# Finding the biaxial strain in the (100) plane that gives Ga2In3As5 (C2) a chosen volume per atom

Task: find the biaxial strain in the (100) plane that brings the volume per atom of Ga2In3As5 (C2) to 27.67 Å³. The result may deviate by 0.07 Å³. We compute with PET-OMat-S in UPET. The available settings are -1.2, 0, +1.2 and +2.4 %. No others can be used.

A run at +2.4 % comes first. It returns 27.90 Å³. The value so far is too high. We know that stretching a crystal usually gives it more volume. The next setting is therefore 0 %. It gives 27.18 Å³. A linear estimate puts the target at about +1.6 %. The closest setting we can use is +1.2 %. This yields 27.54 Å³. No available setting meets the target of 27.67 Å³. It falls between the results for +1.2 % and +2.4 %. These two settings are neighbours. Neither is close enough. The nearer one is +1.2 % at 27.54 Å³. Linear interpolation puts the target near +1.6 %.

Below is the complete list of runs, in the order in which they were done.

```
strain (%)  volume per atom (Å³)
2.4                        27.90
0                          27.18
1.2                        27.54
```